## A search over crystals of space group I4/mmm that contain gold for a chosen electron mean free path at 300 K

Our goal is a crystal with an electron mean free path at 300 K of 5.90 nm, within 1.00 nm, among 12 crystals of space group I4/mmm that contain gold. With PBEsol in the unnamed code, we calculate one candidate at a time until we find one. Before starting, we gather the Fermi velocity of each candidate from earlier calculations in the following table.

```
candidate	mean Fermi velocity (×10⁵ m/s)
YAu2	6.636
ScAu2	5.745
AuPt2	3.627
ZrAu2	2.479
HfAu2	3.018
Cu3Au	10.226
AuPt3	3.194
Au3Pt	8.746
CuAu2	10.325
LuAu2	7.288
InAu3	10.893
Hf2Au	4.945
```

For crystals of space group I4/mmm that contain gold, earlier results suggest that a higher Fermi velocity mostly goes with a longer electron mean free path at 300 K. This trend helps us decide which candidate to try next.

1. The first candidate is LuAu2, and the calculation gives 20.33 nm.
2. Since we are above the target, the next candidate should have a lower Fermi velocity. We choose AuPt2, whose Fermi velocity is 3.627 ×10⁵ m/s, and get 8.03 nm.
3. From the last two results, a linear estimate gives a Fermi velocity of roughly 2.993 ×10⁵ m/s. Among the candidates left, HfAu2 is nearest with 3.018 ×10⁵ m/s. The result is 6.47 nm.

The search among the crystals is complete, since this one meets the target of 5.90 nm.